# Searching crystals that contain silicon for a given band gap

The task is to find, among 8 crystals that contain silicon, a crystal with a band gap of 6.009 eV within 0.100 eV. We use LDA in SIESTA 5.4.2 and treat the candidates one by one. Before these calculations, we relax the crystal structures with PBEsol. The table below gives the known mean atomic mass of each candidate.

```
candidate          mean atomic mass (u)
Si3GeC2 (Imm2)                    30.15
YSc3Si6N8O6 (Cm)                  25.01
ZrSi2GeSe8 (I-4)                  70.98
Si3Ge3N8 (Imm2)                   29.59
SiP2O7 (P6_3/m)                   20.20
Si5Sn (Imm2)                      43.19
Mn3Fe3Si2 (P-6m2)                 48.56
HfSi4PbN8 (R3m)                   43.58
```

The choice of the next candidate follows a trend seen in earlier results for crystals that contain silicon: a higher mean atomic mass mostly comes with a smaller band gap. The first candidate is Si3Ge3N8, and its band gap comes out as 1.969 eV. Too low a value calls for a lower mean atomic mass. With 20.20 u, SiP2O7 fits, and its calculation yields 6.045 eV. The result meets the target of 6.009 eV, so this crystal is the one sought.